The aim is to find, among 11 crystals that contain iridium, one with a longitudinal speed of sound of 3.817 km/s to within 0.050 km/s. Each candidate was calculated in turn with PET-OMat-S in UPET. The table gives the mean nearest-neighbour distance of each candidate, taken from earlier calculations.

```
candidate      structure  mean nearest-neighbour distance (Å)
Co2PtIr             C2/m                                2.592
NiCuIr              P3m1                                2.540
CoIr3Si4              Pm                                2.378
Mn3AuIrMo3            Pm                                2.528
Co2IrSn3            Cmmm                                2.660
NiIrSiGe          Pmc2_1                                2.383
Nb3Ir3Si2GeSn         Pm                                2.501
IrSb3               Im-3                                2.655
LiIn2Ir          Heusler                                2.834
Ni3IrSi4              Pm                                2.323
AlRh2Ir           P4/mmm                                2.647
```

For crystals that contain iridium, earlier results show that a larger mean nearest-neighbour distance mostly goes with a lower longitudinal speed of sound. The choice of candidate follows this.

The search starts with Nb3Ir3Si2GeSn, giving 4.558 km/s.

That is too high, so next is a crystal with a larger mean nearest-neighbour distance: Co2IrSn3, at 2.660 Å. It gives 4.646 km/s.

With Co2IrSn3 the result drifted away from the target, against expectation from the mean nearest-neighbour distance. So the mean nearest-neighbour distance is not all that counts, and we went on. Since the result is above the target, a crystal with a larger mean nearest-neighbour distance is chosen next. This is LiIn2Ir, whose mean nearest-neighbour distance is 2.834 Å, and it gives 3.788 km/s.

This is the crystal sought, so the search ends here.